The question is which of 9 crystals that contain oxygen has an effective electron mass of 1.90 mₑ, within 0.06 mₑ. I calculated the effective electron mass for one candidate at a time, with LDA in GPAW 26.7.0. The geometries come from an earlier relaxation with r2SCAN. That is not the method behind the values here.

Here is the band gap of each candidate, taken from earlier calculations.

| candidate | structure | band gap (eV) |
|---|---|---|
| NaH3SeO5 | Cc | 3.8 |
| SrGe2O5 | P-1 | 2.3 |
| Hf2TiGeO8 | Cm | 3.0 |
| Na6SbAsO8 | P23 | 2.6 |
| Mg2SiSnO6 | Cm | 2.1 |
| ScNbSi2O8 | I-4m2 | 2.9 |
| LaAlO3 | cubic perovskite | 3.4 |
| CdSi2SnO6 | C2/c | 2.9 |
| HfSnO4 | P-42_1m | 2.5 |

Among crystals that contain oxygen, a larger band gap mostly goes with a larger effective electron mass. That is what earlier results show. It guided my choice here.

The search began with Hf2TiGeO8. That gives 5.09 mₑ. Too high, so I picked Mg2SiSnO6, whose band gap is smaller at 2.1 eV. Its result is 0.42 mₑ. That is too low. So the next candidate has a larger band gap: Na6SbAsO8, at 2.6 eV. It gives 0.43 mₑ. Too low, so I picked ScNbSi2O8, whose band gap is larger at 2.9 eV. Its result is 1.89 mₑ. So ScNbSi2O8 fits, with a result of 1.89 mₑ. I needed four runs to get there.